## Which strain along [100] under uniaxial stress gives TaNbN2 (Pm) the right uniaxial stress

Here we're looking for the strain along [100] under uniaxial stress that gives TaNbN2 (Pm) a uniaxial stress of -3.976 GPa, within 0.900 GPa. The calculations are done with r2SCAN in VASP. Keep in mind that the choices are -2, -1, +1 and +2 %. We can't do a run at any other setting.

The first run, at +2 %, gives 8.580 GPa.

The value so far is too high, and we know that more stretching needs more tensile stress. That points us to -1 %, which gives -4.441 GPa. That lands inside the tolerance around the target of -3.976 GPa, so we stop.